Goal: among 8 sheets that contain hafnium, find one with a net spin moment per atom of 0.189 μB (tolerance 0.004 μB). Each candidate is calculated separately in VASP at the PBE level.

The table below gives the density of states near the Fermi level of the candidates as found in earlier calculations.

| candidate | DOS within 0.2 eV of the Fermi level (states/eV per atom) |
|---|---|
| HfMnPTe2 | 0.423 |
| Hf2VSe2S4 | 0.493 |
| ZrHfMoSe6 | 0.396 |
| HfVSe3S | 0.448 |
| HfMoTe2Se2 | 0.580 |
| Hf2VS6 | 0.486 |
| HfTiMoS6 | 0.460 |
| ZrHfVSe6 | 0.537 |

Earlier results for sheets that contain hafnium show that those with a higher density of states near the Fermi level mostly have a smaller net spin moment per atom. This guides the choice.

Beginning with Hf2VS6 gives 0.111 μB. The result lies below the target. The next candidate therefore has a lower density of states near the Fermi level: HfVSe3S, at 0.448 states/eV per atom, which gives 0.189 μB. Close enough to 0.189 μB, so this crystal is the answer. Stopped after two runs.